Which of the crystals that contain gold has the wanted longitudinal speed of sound

The goal is to find, among 15 crystals that contain gold, a crystal whose longitudinal speed of sound is 4.194 km/s to within 0.080 km/s. The longitudinal speed of sound was computed with PBEsol in VASP, candidate by candidate. These are the volume per atom values from earlier calculations, one per candidate:

<table>
<tr><th>candidate</th><th>structure</th><th>volume per atom (Å³)</th></tr>
<tr><td>Ba2AuClO2</td><td>R-3m</td><td>25.15</td></tr>
<tr><td>InAu2Pd</td><td>I-4m2</td><td>17.05</td></tr>
<tr><td>InCu4Au</td><td>F-43m</td><td>13.83</td></tr>
<tr><td>Ag3Au</td><td>P4/mmm</td><td>16.69</td></tr>
<tr><td>Ag3Au</td><td>Cu3Au type</td><td>16.67</td></tr>
<tr><td>K3AuO</td><td>Pm-3m</td><td>28.20</td></tr>
<tr><td>Ba2AuP</td><td>Heusler</td><td>28.90</td></tr>
<tr><td>AuCl</td><td>I4_1/amd</td><td>24.59</td></tr>
<tr><td>Mg2AgAuSb2</td><td>P-4m2</td><td>22.48</td></tr>
<tr><td>Ag2AuPd</td><td>Pmm2</td><td>16.11</td></tr>
<tr><td>Au2Pb</td><td>cubic Laves</td><td>20.94</td></tr>
<tr><td>CaAuSb</td><td>half-Heusler</td><td>25.12</td></tr>
<tr><td>In2Au</td><td>CdI2 type</td><td>22.45</td></tr>
<tr><td>RbK2Au3Sb2</td><td>R3m</td><td>30.55</td></tr>
<tr><td>Sr2AgAuO4</td><td>C2/m</td><td>15.38</td></tr>
</table>

Among crystals that contain gold, the earlier data show volume per atom and longitudinal speed of sound mostly moving in opposite directions: a larger volume per atom usually means a lower longitudinal speed of sound. The choice of candidates follows that.

Mg2AgAuSb2 comes first, at 3.774 km/s. Too low means going to a smaller volume per atom. For Au2Pb (volume per atom 20.94 Å³) the result is 2.930 km/s. Au2Pb went in the opposite direction to what the volume per atom suggested, so the volume per atom is only a rough guide. Since the result is below the target, I picked a crystal with a smaller volume per atom, InCu4Au with 13.83 Å³, and got 4.155 km/s. This one meets the target of 4.194 km/s, so the search ends here after three runs.